For GaAlN2 (R-3m), the maximum gap near the Fermi level is to be brought to 0.928 eV within 0.090 eV by choosing the share of Ga replaced by Ge. Runs use LDA in CP2K. Relaxation of the structures was done first, with r2SCAN. The choice is restricted to 0, 6.25, 12.5 and 25 %.

The search begins at 25 %, which gives 0.321 eV.

Since the first run sat at the edge of the available settings and its value was too low, the remaining settings all lie on one side. Of these, 12.5 % is tried next and gives 0.973 eV.

This is close enough, and the search ends.

An interpolation between the runs gives about 13.36 % for exactly 0.928 eV.